Problem: among 11 crystals that contain nitrogen, find one with an electronic permittivity within 0.10 of 5.14. Method: PBEsol, in VASP, calculating one candidate after another. Earlier calculations give the band gap of each candidate, listed in the table below.

| candidate | band gap (eV) |
|---|---|
| Al2GaBN4 (I-4) | 2.990 |
| AlIn2Si3C3N3 (P31m) | 2.268 |
| Al4CN2O (I-42m) | 1.854 |
| CaMgC2N4 (C2/m) | 3.503 |
| TiBN2Cl (I-4m2) | 1.301 |
| AlNO4 (P2_1) | 5.456 |
| ScAlN2 (Pmn2_1) | 1.229 |
| Al3PN2 (Cmc2_1) | 2.412 |
| Li4HN (I4_1/a) | 1.920 |
| LuCuBrN (P3m1) | 1.632 |
| ScInN2 (R3m) | 1.264 |

For crystals that contain nitrogen, earlier results suggest that the electronic permittivity tends to be lower when the band gap is larger. We let this guide the search.

A calculation for TiBN2Cl comes first and yields 10.32. Too high. We therefore choose CaMgC2N4, whose band gap is larger (3.503 eV), and find 3.45. Drawing a straight line through the last two points, we expect the target near a band gap of 2.961 eV. The closest remaining candidate is Al2GaBN4, at 2.990 eV, which yields 5.13. The result fits the target of 5.14, so this is the crystal we wanted. In all, the search took three runs.